Using GPAW and GLLB-SC, a series of runs was performed on Sr2MgWO6 (I4/m) to locate the biaxial strain in the (001) plane at which its band gap equals 5.07 eV within 0.01 eV. The crystal structures used here had previously been relaxed with PBE. Runs can be carried out at -3.6, -2.4, -1.2 and 0 % and at no other settings.

Starting at -2.4 %, the calculation returns 5.23 eV. As the value exceeds the target and the direction is not yet known, the next run is placed at -3.6 %. It gives 5.33 eV. From a linear estimate based on the last two runs, about -0.5 % is expected to give the target. The calculation is therefore run at 0 % and returns 5.08 eV. This value meets the target within the tolerance, and the search is therefore complete.